At which strain along [010] under uniaxial stress does the volume per atom of Ge8Te4Se3S (Pm) reach 25.92 Å³, within 0.01 Å³? Calculations with rev-vdW-DF2 in Quantum ESPRESSO answer this. Runs could be performed at 0, +0.8, +1.6 and +2.4 % and at no other settings.

A first calculation at 0 % gives 25.78 Å³. Here the value was too low, and stretching a crystal usually gives it more volume. The next setting chosen on that basis was +1.6 %, giving 25.88 Å³. Drawing a straight line through the last two results puts the target near +2.24 %, so the next run is at +2.4 %, the closest setting available. It gives 25.92 Å³. The result falls within the tolerance, which concluded the search.